Which of 13 point defects in crystals that contain germanium has a maximum gap near the Fermi level of 1.125 eV, within 0.080 eV? The maximum gap near the Fermi level is calculated for one candidate at a time with PBEsol in GPAW.

The table below summarises the distance to the site's neighbours for each candidate, taken from earlier calculations.

```
candidate   crystal structure                                                               defect  mean distance to neighbours (Å)
Si5Ge2SnC4                 R3                                           As-doped, cell of 24 atoms                           2.3544
Si5Ge                   I-4m2                                           Sb-doped, cell of 30 atoms                           2.5947
Si2GeN4                   R3m                                            O-doped, cell of 28 atoms                           2.0065
Si3Ge5                    R3m                                           Al-doped, cell of 32 atoms                           2.4433
TiGeN2O                    Cm                                                              8.33% C                           2.0508
Si3GeO8                  P2/m                                                              12.5% P                           2.4043
Si3Ge                     R3m  C-doped, +1.5% biaxial strain in the (0001) plane, cell of 28 atoms                           2.0093
TiGe3O8                  C2/m                                                              6.25% N                           1.9392
Ge2SiN4                  Imma                                           Al-doped, cell of 28 atoms                           1.9773
GeSe                        –                                                      12.5% Al, sheet                           2.5507
Si2Ge5                   C2/m                                                               10% Sb                           2.6338
Li2GePbS4               I-42m                                           Al-doped, cell of 32 atoms                           2.2490
Si2Ge3SnN8                 Pm                                           Bi-doped, cell of 28 atoms                           2.1578
```

In earlier results for point defects in crystals that contain germanium, those with a larger distance to the site's neighbours mostly had a smaller maximum gap near the Fermi level. This trend is used to decide which candidate to try next. The first candidate is Al-doped Si3Ge5, with a maximum gap near the Fermi level of 0.300 eV. Since the value is too low, the next crystal should have a smaller distance to the site's neighbours. The choice is Bi-doped Si2Ge3SnN8, at 2.1578 Å, and it yields 1.126 eV. That is within the tolerance, so this is the crystal the search was meant to find.